**The effective electron mass as a selection criterion for crystals that contain sulfur**

The effective electron mass is to be calculated with optB86b-vdW in VASP 6.6.1, one crystal at a time, until one of 9 crystals that contain sulfur is found with a value of 0.103 mₑ, within 0.020 mₑ. All calculations start from structures that were relaxed earlier with r2SCAN+D3(BJ). The table below summarises the band gap for each candidate, taken from earlier calculations.

```
candidate           band gap (eV)
WMo3Te2S6 (Imm2)            0.361
HfS2 (P6_3mc)               1.111
GaIn3Te2S2 (P3m1)           0.463
ZrS2 (P6_3mc)               0.965
Sn4TeSe4S3 (P3m1)           0.531
WMoSe2S2 (Pm)               0.855
InSbS (C2/m)                0.803
SnS2 (P6_3mc)               1.234
GaIn3TeSeS2 (P3m1)          0.572
```

The choice of candidates is guided by a trend seen in earlier results for crystals that contain sulfur: where the band gap is larger, the effective electron mass is mostly larger as well. Candidate 1 is SnS2, giving 0.390 mₑ. The result lies above the target, which points to a smaller band gap. The next candidate is InSbS, with 0.803 eV, and it gives 0.174 mₑ. Joining the last two results by a straight line gives a band gap of roughly 0.661 eV for the target. The nearest candidate left is GaIn3TeSeS2 (0.572 eV), and it gives 0.116 mₑ. The deviation is within the tolerance. The crystal sought has therefore been found after three runs.